This section determines, by PBE calculations in GPAW, the biaxial strain in the (001) plane that brings the density of Ga2TeSe (Fmmm) to 5.326 g/cm³ with a tolerance of 0.008 g/cm³. Calculations can be run only at the following settings: -1, -0.5, 0, +0.5 and +1 %.

Run one is made at -0.5 % and gives 5.444 g/cm³. It is known that stretching a crystal usually lowers its density. With the present value too high, the search therefore moves to 0 %, which returns 5.405 g/cm³. A straight line through the last two runs reaches the target at about +1.01 %. The nearest available setting is +1 %, which gives 5.328 g/cm³. This falls within tolerance, so the search is complete after three runs.

All runs discussed in this section are collected in the table below, in chronological order.

| strain (%) | density (g/cm³) |
|---|---|
| -0.5 | 5.444 |
| 0 | 5.405 |
| 1 | 5.328 |